Selecting among crystals of space group C2 by effective electron mass

The aim was to identify which of 12 crystals of space group C2 had an effective electron mass of 0.48 mₑ within 0.02 mₑ. Candidates were calculated one after the other with r2SCAN in VASP 6.6.1.

Values of the band gap from earlier calculations were available for all candidates and are given below.

```json
[
  {"candidate": "Ba3CaPd2O6", "band gap (eV)": 0.737},
  {"candidate": "AlGa3In6P10", "band gap (eV)": 1.425},
  {"candidate": "Ge2SnS6", "band gap (eV)": 2.009},
  {"candidate": "Mg3Zn3Al4N8", "band gap (eV)": 2.425},
  {"candidate": "CdAg2SiSe2S2", "band gap (eV)": 1.087},
  {"candidate": "Sn2TeS3", "band gap (eV)": 1.839},
  {"candidate": "Cd2AsP3", "band gap (eV)": 0.912},
  {"candidate": "ZnSiSbAs", "band gap (eV)": 0.667},
  {"candidate": "AlIn3Ag4Te8", "band gap (eV)": 0.766},
  {"candidate": "NaIn2CuTe2Se2", "band gap (eV)": 0.663},
  {"candidate": "SiGe7Sn2C10", "band gap (eV)": 1.672},
  {"candidate": "La3YTa2Nb2O16", "band gap (eV)": 4.208}
]
```

For crystals of space group C2, earlier results indicated that the effective electron mass was mostly larger when the band gap was larger. The choice of candidates followed this trend.

For AlGa3In6P10, calculated first, the effective electron mass came out as 0.12 mₑ. The value lay below the target, and the search moved to a larger band gap. The candidate Sn2TeS3, with a band gap of 1.839 eV, gave 0.35 mₑ. A linear estimate based on the last two results gave a band gap of about 2.073 eV. The candidate Ge2SnS6, with 2.009 eV, was closest and resulted in 0.47 mₑ. This crystal was accordingly the one sought, and no further candidates were examined after three runs.